### Which strain along [11-20] under uniaxial stress brings SiC (P6_3mc) to the target transverse strain?

Here we search for the strain along [11-20] under uniaxial stress at which the transverse strain of SiC (P6_3mc) equals -0.295 % to within 0.030 %, using PBEsol in VASP. The workflow supports runs at -2, -1, +1 and +2 % and at no other settings.

The starting point is -2 %, with a result of 0.296 %. The value so far is too high. Since a crystal that is stretched in one direction usually shrinks across it, the next setting to try is +1 %, which gave -0.152 %. From a straight line through the two latest points, the target should lie near +2.0 %. At +2 %, the nearest available setting, we get -0.306 %. That is within the tolerance, so the search stops here.